The strain along [100] under uniaxial stress at which ZnCdO2 (P-4m2) reaches a desired uniaxial stress

At which strain along [100] under uniaxial stress does the uniaxial stress of ZnCdO2 (P-4m2) reach −1.2 GPa, within 0.1 GPa? Calculations with PBE in VASP 6.6.1 answer this. Only the settings -1.5, -0.75, +0.75 and +1.5 % are available for calculation.

The search opens at +0.75 % with a result of 0.6 GPa. The current value is too high. It is known that more stretching needs more tensile stress, so the search shifts to −0.75 % and finds −0.6 GPa. A straight line through the last two runs reaches the target at about −1.50 %. The nearest available setting is −1.5 %, and it gives −1.2 GPa. That meets the target of −1.2 GPa within the tolerance, so no further runs are needed.